For Sc3In2N5 (R-3m), I searched for the share of In replaced by Al that brings the density to 5.257 g/cm³ ± 0.090 g/cm³. All runs used PBEsol in VASP. Only the settings 0, 25, 50, 75 and 100 % are open to me for calculations.

I started at 75 % and obtained 4.792 g/cm³. The value is below the target. To find the direction, I tried 50 %, which gave 5.263 g/cm³. The result lies within the tolerance of the target, so no further runs are needed. The exact target of 5.257 g/cm³ corresponds to roughly 50.3 %, interpolated between the runs.